### Tuning the Fermi velocity of HfMoP2 (P-3m1): a search over strain along [11-20] under uniaxial stress

This entry records a search for the strain along [11-20] under uniaxial stress that brings the Fermi velocity of HfMoP2 (P-3m1) to 3.732 ×10⁵ m/s, with a tolerance of 0.009 ×10⁵ m/s. Each run uses PBE in VASP 6.6.1. The settings open to calculation are limited to 0, +1.2, +2.4 and +3.6 %.

Starting at 0 %, the result is 3.860 ×10⁵ m/s. With the first result too high at an end of the range, only one side of the settings was left to try. Setting +2.4 % came next and yielded 3.748 ×10⁵ m/s.

This moved towards the target but fell short. A run further on, at +3.6 %, gives 3.705 ×10⁵ m/s. The search stops here with no setting inside the tolerance. Between the neighbouring settings +2.4 % and +3.6 % the result passes 3.732 ×10⁵ m/s, and a straight line through the two results reaches it at roughly +2.8 %. The closest actual result is that of +2.4 %, 3.748 ×10⁵ m/s.